Among 10 crystals of space group Fmm2 that contain nitrogen, which one has a band gap of 0.745 eV, within 0.100 eV? To answer this, we calculate the band gap with rev-vdW-DF2 in VASP, one candidate after another. Each candidate's mean nearest-neighbour distance is available from earlier calculations. These values appear in the table that follows.

```json
[
  {"candidate": "B8SbN7", "mean nearest-neighbour distance (Å)": 1.52},
  {"candidate": "B8AsN7", "mean nearest-neighbour distance (Å)": 1.50},
  {"candidate": "B8PN7", "mean nearest-neighbour distance (Å)": 1.49},
  {"candidate": "Al2B3N5", "mean nearest-neighbour distance (Å)": 1.52},
  {"candidate": "In2B3N5", "mean nearest-neighbour distance (Å)": 1.57},
  {"candidate": "B3Sb2N5", "mean nearest-neighbour distance (Å)": 1.58},
  {"candidate": "Sc2B3N5", "mean nearest-neighbour distance (Å)": 1.56},
  {"candidate": "GaN", "mean nearest-neighbour distance (Å)": 1.86},
  {"candidate": "B2SbN3", "mean nearest-neighbour distance (Å)": 1.56},
  {"candidate": "BN", "mean nearest-neighbour distance (Å)": 1.45}
]
```

We draw on earlier results for crystals of space group Fmm2 that contain nitrogen. In these, a larger mean nearest-neighbour distance usually comes with a smaller band gap. The search is guided accordingly. The first candidate is B2SbN3. Its band gap comes out as 0.000 eV. The result lies below the target. We therefore turn to a crystal with a smaller mean nearest-neighbour distance: B8PN7, at 1.49 Å. Its value is 2.083 eV. The result lies above the target. We therefore turn to a crystal with a larger mean nearest-neighbour distance: B8SbN7, at 1.52 Å. Its value is 0.647 eV. This crystal meets the requirement, and the search ends.